The target is a minimum direct gap of 2.387 eV with a tolerance of 0.080 eV, among 8 films with (110) faces. Calculations use PBE in Quantum ESPRESSO, one candidate at a time. From earlier calculations, the candidates have the following mean nearest-neighbour distances:

```
candidate       crystal structure                     film  mean nearest-neighbour distance (Å)
InP(110)                        –    8 Å, P at the surface                                 2.56
PbSnS2(110)                Pmc2_1                   14.8 Å                                 2.66
YSc2In2N5(110)               I4mm                    4.7 Å                                 2.22
ZrGeTe4(110)               Cmc2_1                    7.7 Å                                 2.74
BeS(110)              zinc blende                    5.2 Å                                 2.05
TiO2(110)                  rutile                    6.6 Å                                 1.86
Ba2YNbO6(110)               Fm-3m                   12.0 Å                                 2.17
Cd5Te3Se2(110)                  –  12 Å, Se at the surface                                 2.74
```

Among films with (110) faces, a larger mean nearest-neighbour distance has mostly gone with a smaller minimum direct gap in earlier results, and the search uses this. The first candidate is Cd5Te3Se2(110), with a minimum direct gap of 0.968 eV. The result lies below the target. A crystal with a smaller mean nearest-neighbour distance comes next, YSc2In2N5(110) (2.22 Å), and gives 0.191 eV. The rule of thumb fails for YSc2In2N5(110), whose result is further from the target. Since the mean nearest-neighbour distance does not tell the whole story, the search continues. Since the value falls short of the target, we pick TiO2(110), with a smaller mean nearest-neighbour distance of 1.86 Å. Its result is 2.372 eV. This is the crystal the search was looking for. It took three runs.